Which of the crystals of four elements reaches a target minimum direct gap

The target is a minimum direct gap of 3.11 eV, with a tolerance of 0.10 eV. We compute candidates from 12 crystals of four elements one after the other, using PBE+U in VASP 6.6.1. The following table gives the known mean atomic mass of each candidate:

\begin{tabular}{lrr}
\hline
candidate & structure & mean atomic mass (u) \\
\hline
HfZn2SiO6 & R3 & 43.3 \\
HfTiPb2O6 & R3m & 73.7 \\
NaLaTi2O6 & P4/mmm & 35.4 \\
SrSn2PbO6 & Pmm2 & 62.8 \\
NaLaZr2O6 & P4/mmm & 44.0 \\
GaCuSeS & Cc & 61.1 \\
Mg2ZrSiO6 & R3 & 26.4 \\
HfTiPb2O6 & Fm-3m & 73.7 \\
YBi2ClO4 & P4/mmm & 75.8 \\
InCuSeS & Cc & 72.3 \\
BaZrAl2O6 & R32 & 37.9 \\
BaHf2SnO6 & P4/mmm & 70.9 \\
\hline
\end{tabular}

Among crystals of four elements, a higher mean atomic mass has mostly gone together with a smaller minimum direct gap in earlier results, and the search makes use of this.

1. The search opens with HfTiPb2O6 (R3m). Its minimum direct gap is 2.92 eV.
2. Too low. Next comes InCuSeS, with a lower mean atomic mass of 72.3 u. We obtain 0.32 eV.
3. With InCuSeS we move away from the target despite its mean atomic mass. We keep searching. Since the result is too low, we go to a lower mean atomic mass: BaZrAl2O6, at 37.9 u, gives 3.09 eV.

With 3.09 eV, BaZrAl2O6 reaches the target of 3.11 eV. We stop after three runs.